This section finds the biaxial strain in the (001) plane that gives MgZnTeSe (Pmm2) a volume per atom of 27.23 Å³. The tolerance is 0.01 Å³. PBEsol calculations in GPAW 26.7.0 are used. Calculations can be done at 0, +0.5, +1 and +1.5 % only.

At +1.5 %, the first run gives 27.51 Å³. So far the value is too high. We know that stretching a crystal usually gives it more volume. The search therefore moves to +1 % and obtains 27.42 Å³. From a straight line through the last two points, the target lies at about -0.06 %. The run at 0 % gives 27.23 Å³. This value is within the tolerance of the target. The search took three runs in total.

Runs, in the order they were made:

```
strain (%)  volume per atom (Å³)
1.5                        27.51
1                          27.42
0                          27.23
```